## Finding the strain along [001] under uniaxial stress that gives Hg5TeSe4 (I-4m2) a chosen uniaxial stress

The task is to find the strain along [001] under uniaxial stress at which Hg5TeSe4 (I-4m2) has a uniaxial stress of 0.5 GPa, within 0.1 GPa. Calculations with LDA, run in CP2K 2026.2, provide the answer. The available runs cover -2, -1, +1 and +2 % and nothing in between.

We start at -2 % and obtain -0.4 GPa. So far the result is too low, and more stretching needs more tensile stress. That points the search toward +1 %, where the value becomes 0.2 GPa. A straight line through the last two runs reaches the target at about +2.5 %. The nearest available setting is +2 %, which gives 0.5 GPa. With the target reached within the tolerance, no further runs are needed. In total the search took three runs.

The following table collects each run described so far, from first to last.

| strain (%) | uniaxial stress (GPa) |
|---|---|
| -2 | -0.4 |
| 1 | 0.2 |
| 2 | 0.5 |